Sequential PBE calculations in the unnamed plane-wave code are used to identify, among 9 crystals that contain gallium, a crystal with a maximum zone-centre phonon frequency without LO shift of 600 cm⁻¹ within 20 cm⁻¹.

Earlier calculations give the bulk modulus of each candidate:

```
candidate	bulk modulus (GPa)
ScAl2GaO6 (R3)	202.2
GaCuSeS (Cc)	67.2
Ga4SbAsP2 (Pm)	61.1
Y2ScGaN4 (R-3m)	172.2
GaInS3 (R-3)	75.9
GaIn2BiSb2 (Cm)	36.3
Ga2HgTe4 (I-4)	25.0
GaInS2 (P4/mmm)	60.9
GaInSb2 (P3m1)	39.5
```

Earlier results for crystals that contain gallium show that a higher bulk modulus mostly accompanies a higher maximum zone-centre phonon frequency without LO shift. This trend guides the choice of candidates. The first calculation, for ScAl2GaO6, yields 669 cm⁻¹. This is above the target, so the next candidate has a lower bulk modulus: Y2ScGaN4, with a bulk modulus of 172.2 GPa. It gives 589 cm⁻¹. This is the crystal that was sought, and the search ends.